The minimum optical phonon frequency of NbAl2Ni (I-4m2) depends on the biaxial strain in the (001) plane. The setting at which it reaches 128.6 cm⁻¹, within 1.0 cm⁻¹, is located here by calculations with PBEsol in the unnamed code. Only the settings -1.5, 0, +1.5 and +3 % are accessible to calculation.

A first calculation at -1.5 % yields 132.7 cm⁻¹. The search began at a setting at the edge of the range, where the value proved too high. This leaves settings on a single side, of which 0 % comes next. Its result is 130.9 cm⁻¹.

A linear estimate from the last two results places the target near +1.9 %. The run is therefore made at +1.5 %, the closest setting available, and yields 125.5 cm⁻¹. The search ends without a setting that satisfies the tolerance. The closest result, 130.9 cm⁻¹, belongs to 0 %. The target of 128.6 cm⁻¹ lies between the results for 0 % and +1.5 %, and a straight line between them meets it at about +0.6 %.